**Adjustment of the strain along [001] under uniaxial stress to reach a chosen volume per atom for Ti4Ta3VC8 (C2/m)**

For Ti4Ta3VC8 (C2/m), we look for the strain along [001] under uniaxial stress giving a volume per atom of 10.23 Å³, accepting results within 0.01 Å³. The calculations use PET-OMAD-S in UPET. The workflow supports runs at the following settings only: -2.4, -1.2, 0, +1.2 and +2.4 %.

The search begins with a run at +2.4 %. The result is 10.27 Å³. Because stretching a crystal usually gives it more volume and the current value is too high, the workflow selects +1.2 % as the next setting. It returns 10.21 Å³. No setting meets the tolerance. The target of 10.23 Å³ lies between the results for the neighbouring settings +1.2 % and +2.4 %, but neither is close enough. The nearer is +1.2 %, at 10.21 Å³. A straight line between the two results reaches the target at about +1.6 %.